## Finding the biaxial strain in its plane that gives WMoTe2S2 (single layer) a chosen ionisation energy

For WMoTe2S2 (single layer), we look for the biaxial strain in its plane that gives an ionisation energy of 5.168 eV, to within 0.004 eV. Each run is an HSE06@PBE calculation in GPAW 26.7.0. Before these calculations, the structures were relaxed with a different method, r2SCAN. Only the settings 0, +1, +2 and +3 % are open to calculation, and no values in between can be tried.

Starting at +1 %, we find 5.194 eV. The value is too high, but from one run we cannot tell the direction. So we try +2 %, which gives 5.223 eV. A straight line through the last two runs reaches the target at about +0.1 %. The nearest setting available is 0 %, which gives 5.165 eV. That is close enough to the target of 5.168 eV, so we stop.